Finding the strain along [100] under uniaxial stress that gives CuO (P4_2/mmc) its target transverse strain

We want the strain along [100] under uniaxial stress at which the transverse strain of CuO (P4_2/mmc) comes to −0.24 %, give or take 0.05 %. Calculations with PBE in VASP should tell us. The choice is restricted to the settings we can actually run, which are -2, -1, +1 and +2 %.

Our first run is at +2 %. It comes out at −0.49 %.

So far the result is too low. We know that a crystal that is stretched in one direction usually shrinks across it, so that points to +1 % as the next setting. It gives −0.25 %. That is inside the tolerance, so the search stops here after two runs.